### Selecting among crystals that contain oxygen a crystal with a prescribed elastic constant C33

From 10 crystals that contain oxygen, a crystal is to be identified whose elastic constant C33 is 326.68 GPa, within 8.00 GPa. The elastic constant C33 is obtained one candidate at a time from MACE-MPA-0 calculations in MACE 0.3.16. Earlier calculations give the following values of formation energy for the candidates.

\begin{tabular}{lr}
\hline
candidate & formation energy (eV/atom) \\
\hline
ScSiO (R-3m) & -2.154 \\
BaSrTiNbO6 (P4/nmm) & -3.091 \\
Sr2HfTaO6 (P4/mmm) & -3.255 \\
YCuTeO (P3m1) & -1.602 \\
Hf2Ag2O5 (P4/mmm) & -2.291 \\
Zn2Cd3CuO6 (P3m1) & -1.132 \\
RbKNb2O6 (P4mm) & -2.556 \\
ZnSiO3 (R-3) & -2.272 \\
Sc3BiO6 (R3) & -3.060 \\
Sr2NbBiO6 (P4/mmm) & -2.406 \\
\hline
\end{tabular}

The choice is guided by earlier results for crystals that contain oxygen: where the formation energy is higher, the elastic constant C33 mostly takes a smaller value.

For ScSiO, the first candidate, the calculation gives 118.49 GPa. To raise the result, the search moves to a lower formation energy: Sr2HfTaO6, with −3.255 eV/atom, gives 324.87 GPa. The result matches the target of 326.68 GPa within the tolerance, so this crystal is the one looked for, found after two runs.